Finding the biaxial strain in the (0001) plane that gives SiC (P6_3mc) a chosen volume per atom

This section searches for the biaxial strain in the (0001) plane that gives SiC (P6_3mc) a volume per atom of 10.029 Å³, within 0.020 Å³, using r2SCAN in VASP 6.6.1. Runs are limited to -2.4, -1.6, -0.8 and 0 %, and no other setting can be chosen.

We start at -2.4 % and obtain 9.877 Å³. The current value is too low. Since stretching a crystal usually gives it more volume, the next setting has to lie on the side that corrects this, which is -0.8 %. It gives 10.173 Å³. Drawing a straight line through the last two results, we expect the target near -1.58 %. We run the closest available setting, -1.6 %, and get 10.024 Å³. This meets the target within the tolerance, and the search is complete after three runs.

Here is the full list of runs, kept in the same order as they were made.

```
strain (%)  volume per atom (Å³)
-2.4                       9.877
-0.8                      10.173
-1.6                      10.024
```